## Setting the biaxial strain in the (100) plane to get the target density of states near the Fermi level for YSi (Cmcm)

I wanted to find the biaxial strain in the (100) plane at which YSi (Cmcm) has a density of states near the Fermi level of 0.519 states/eV per atom (tolerance 0.004 states/eV per atom), so I ran VASP 6.6.1 with PBE at several settings. The settings available to me are -2.4, -1.2, 0, +1.2 and +2.4 %, and nothing in between.

I began with 0 %, which gave 0.535 states/eV per atom.

That is too high, and from one run I couldn't tell which way to go, so I tried -1.2 % next. It gave 0.518 states/eV per atom.

This meets the target of 0.519 states/eV per atom within the tolerance, and I ended the search after two runs.

From an interpolation between the runs, I'd put the point of exactly 0.519 states/eV per atom at roughly -1.13 %.